**Si5C3 (P-43m): setting the mean nearest-neighbour distance by share of Si replaced by Ge**

The question is which share of Si replaced by Ge brings the mean nearest-neighbour distance of Si5C3 (P-43m) to 1.995 Å, within 0.005 Å. Calculations with PET-OMat-S in UPET answer it. The available settings are 0, 40, 60, 80 and 100 %. No others can be run.

Run one is at 80 %. It gives 2.090 Å. The value is too high, and one run gives no direction. So the next run is at 40 %. It gives 2.021 Å.

The last step helped but fell short. At 0 %, further along, the result is 1.998 Å. This is close enough to 1.995 Å. The search is complete.

All runs appear below in the order in which they were made.

| share replaced (%) | mean nearest-neighbour distance (Å) |
|---|---|
| 80 | 2.090 |
| 40 | 2.021 |
| 0 | 1.998 |